This section describes how I searched 8 films with (111) faces for an ionisation energy of 7.46 eV (within 0.10 eV), computing the ionisation energy for each candidate in turn with HSE06@PBE in GPAW 26.7.0. Before these calculations, I relaxed all structures with LDA.

Earlier calculations provide the band gap for each candidate, as listed in the following table.

\begin{tabular}{lrrr}
\hline
candidate & crystal structure & film & band gap (eV) \\
\hline
Cs2GeCl6(111) & Fm-3m & 17.1 Å & 3.5 \\
Ag6SO2(111) & – & 8 Å, S at the surface & 2.1 \\
Ag6SeO2(111) & – & 8 Å, Se at the surface & 2.0 \\
Cs2TeCl6(111) & Fm-3m & 5.8 Å & 3.4 \\
Ag2O(111) & Pn-3m & 10.7 Å & 1.4 \\
CaF2(111) & fluorite & 9.2 Å & 8.9 \\
K2Se(111) & antifluorite & 17.2 Å & 3.0 \\
K2S(111) & antifluorite & 4.2 Å & 2.8 \\
\hline
\end{tabular}

Earlier results for films with (111) faces show that those with a larger band gap mostly have a higher ionisation energy. I used this to guide the choice of the next candidate.

The first candidate is Ag6SO2(111), whose ionisation energy comes out as 6.33 eV. The value is below the target. Moving to a larger band gap, I calculated Cs2GeCl6(111), whose band gap is 3.5 eV, and found 7.50 eV. That is within the tolerance of the target, and I stopped the search at this crystal.